**Search for a target minimum direct gap in a set of crystals that contain molybdenum**

Which of 12 crystals that contain molybdenum has a minimum direct gap of 0.869 eV, within 0.020 eV? The minimum direct gap is calculated for one candidate at a time with r2SCAN in GPAW 26.7.0. Prior to these calculations, all structures were relaxed using rev-vdW-DF2. The candidates and their mean atomic mass, which is already known, are given below.

```
candidate          mean atomic mass (u)
Mo4Se7S (Pm)                         81
WMoTe2Se2 (Cm)                      115
W2Mo2Te6SeS (Pm)                    120
W3MoTe2Se6 (Pm)                     115
WMoSe2S2 (P-6m2)                     84
WMoTe2SeS (P3m1)                    108
MoTeSe (Pm)                         101
MoTeSe (P6_3mc)                     101
Mo2Te3Se (P3m1)                     109
WMoS4 (P-6m2)                        68
WMo3Te5Se3 (P3m1)                   112
Mo4Te5Se3 (Pm)                      105
```

In earlier results for crystals that contain molybdenum, the mean atomic mass and the minimum direct gap mostly move in opposite directions, so that a higher mean atomic mass tends to accompany a smaller minimum direct gap. This informs the choice of candidate. The search starts with Mo4Se7S, and the result is 1.234 eV. The last value being too high, WMoTe2SeS follows, with a higher mean atomic mass of 108 u. It returns 0.884 eV. This is the crystal that was sought, and the search ends here.